We want the mean nearest-neighbour distance of W3MoO12 (P4mm) to equal 1.8679 Å, within 0.0010 Å. The setting we vary is the pressure. Each run is a SevenNet-0 calculation in SevenNet 0.13.0. Only the following settings can be chosen for a run: 0, 4, 8, 12 and 16 GPa.

Our starting point is 4 GPa. There the calculation gives 1.8656 Å. The current value is too low. Here the physics helps, since pressure usually brings the atoms closer together. The next setting is therefore 0 GPa. It gives 1.8681 Å. We have hit the target within the tolerance. The search is over.